Problem: for Al2InSb3 (P3m1), which pressure brings the minimum direct gap to 1.291 eV within 0.003 eV? Each trial is a G0W0@LDA calculation in ABINIT. All crystal structures had first been relaxed with PBEsol. We may compute the crystal at 0, 1.5, 3 and 4.5 GPa and at no other setting.

The first run, at 0 GPa, gives 1.073 eV.

The first run, at an end of the range, falls short, so the remaining candidates all lie on one side of it. The next, 3 GPa, yields 1.290 eV.

Close enough to 1.291 eV, within the tolerance. Done.